Target: a density of states near the Fermi level of 0.975 states/eV per atom for Mn3Pt2W3 (P-6m2), within 0.006 states/eV per atom. To get there, the biaxial strain in the (11-20) plane is changed and each run is calculated in FLEUR with PBE. Structures used here were first relaxed at the PBEsol level. We can set up runs at -3, -1.5, 0, +1.5 and +3 % and at no other setting.

First run at -3 %: 0.852 states/eV per atom. With the first run at the end of the range and the result too low, the search can only go one way. -1.5 % comes next and gives 0.909 states/eV per atom. Straight-line estimate: +0.2 %. The run at 0 %, nearest to it, yields 0.941 states/eV per atom.

Drawing a straight line through the two latest results points to roughly +1.6 %. At +1.5 %, the nearest setting, the value is 0.958 states/eV per atom. The last two runs, joined by a straight line, put the target near +3.0 %. Next is +3 %, the nearest available, with 0.974 states/eV per atom. Close enough to 0.975 states/eV per atom. Stopped after five runs.

The table gives every run from this search, in order of execution.

| strain (%) | DOS within 0.2 eV of the Fermi level (states/eV per atom) |
|---|---|
| -3 | 0.852 |
| -1.5 | 0.909 |
| 0 | 0.941 |
| 1.5 | 0.958 |
| 3 | 0.974 |